# Al3Ni2 (P-3m1): basal-plane Drude plasma energy against pressure

Task: find the pressure at which the basal-plane Drude plasma energy of Al3Ni2 (P-3m1) reaches 5.81 eV, within 0.01 eV. Calculations with PBEsol in VASP 6.6.1. Runs are available only at 0, 2, 4 and 6 GPa.

First run at 2 GPa gives 5.85 eV.

Too high. One run does not show the direction, so a second run at 0 GPa: 5.81 eV. 0 GPa gives 5.81 eV, which meets the target of 5.81 eV. Two runs in total.